Calculations with PW91 in SIESTA 5.4.2 show at which pressure the lattice parameter c of Ba2SrTi3O9 (Cmmm) comes to 3.992 Å, within 0.006 Å. The available settings are 0, 5, 10 and 20 GPa. No others can be used.

The search begins at 20 GPa, with a result of 3.870 Å. The current result is too low. Because pressure usually shortens the lattice parameters, the search turned to 5 GPa, which gave 3.958 Å.

The last two runs define a straight line. It meets the target near -0.8 GPa. The nearest setting we can use is 0 GPa, which gives 3.995 Å. This matches the target within the tolerance, so the search ends after three runs.